# Co2PdRuSi8 (Pmmm): mean nearest-neighbour distance as a function of pressure

The question is at which pressure the mean nearest-neighbour distance of Co2PdRuSi8 (Pmmm) reaches 2.306 Å, within 0.003 Å. Calculations with r2SCAN in the unnamed code answer it. The permitted settings are 0, 4, 8, 12 and 16 GPa. Runs at other settings are not possible.

Starting at 8 GPa gives a value of 2.291 Å. The value so far is too low. It is known that pressure usually brings the atoms closer together. The next setting is chosen on the side this points to. That setting is 0 GPa. It gives 2.321 Å. Drawing a straight line through the last two results gives about 4.0 GPa. The closest setting available is 4 GPa. It yields 2.305 Å. The result matches the target of 2.306 Å within the tolerance. The search stops after three runs.